The target is a transverse speed of sound of 3.53 km/s, with a tolerance of 0.08 km/s. The candidates are 12 crystals that contain tantalum. The transverse speed of sound comes from PET-MAD-S 1.6 calculations in UPET 0.3.1, one crystal at a time. For all candidates, the mean atomic mass is known in advance. It is listed here.

| candidate | structure | mean atomic mass (u) |
|---|---|---|
| TaMoSiC | R3m | 79 |
| TaVP2 | Pmm2 | 73 |
| TaNb3AsP3 | Cm | 78 |
| Ta2VCN2 | P3m1 | 75 |
| Ta7Ir | Pm-3 | 182 |
| TaNbVN3 | P-6 | 61 |
| TaNbAsP | Pc | 95 |
| TaMo5N6 | C2/m | 62 |
| TaAs | I4_1md | 128 |
| TaVRe2 | P2/m | 151 |
| TaNb2C3 | Immm | 67 |
| Ta2S5 | Pbam | 75 |

Earlier data on crystals that contain tantalum link the mean atomic mass to the transverse speed of sound. A higher mean atomic mass there mostly means a lower transverse speed of sound. This directs the search.

The first run is for TaNbAsP. Its transverse speed of sound is 3.22 km/s. Too low. TaMoSiC is chosen next for its lower mean atomic mass of 79 u. The result is 3.02 km/s. The result for TaMoSiC moved away from the target, against the rule of thumb. The mean atomic mass is not all that counts. Because the last result is too low, TaNbVN3 was taken next, as its mean atomic mass of 61 u is lower, and the calculation gives 4.09 km/s. Above the target. The search turns to TaNb3AsP3, whose mean atomic mass is 78 u, a higher value. Its result is 3.49 km/s. This crystal is the one sought. The search ends.